Tuning Hf2SnO6 (P-3m1) to a target lattice parameter a by way of the pressure

For Hf2SnO6 (P-3m1), the pressure is varied until the lattice parameter a is 3.499 Å within 0.002 Å. Each run is a PBEsol calculation in VASP. We can run at 0, 2.5, 5, 7.5 and 10 GPa, nothing in between.

Starting at 0 GPa: 3.529 Å.

Current result too high, and pressure usually shortens the lattice parameters, so the search moves to 5 GPa. Result: 3.509 Å.

Drawing a straight line through the last two results puts the target near 7.5 GPa. Next run at 7.5 GPa, the nearest available, gives 3.499 Å.

Close enough to 3.499 Å, and the search stops here.

Full run list, in order:

| pressure (GPa) | a (Å) |
|---|---|
| 0 | 3.529 |
| 5 | 3.509 |
| 7.5 | 3.499 |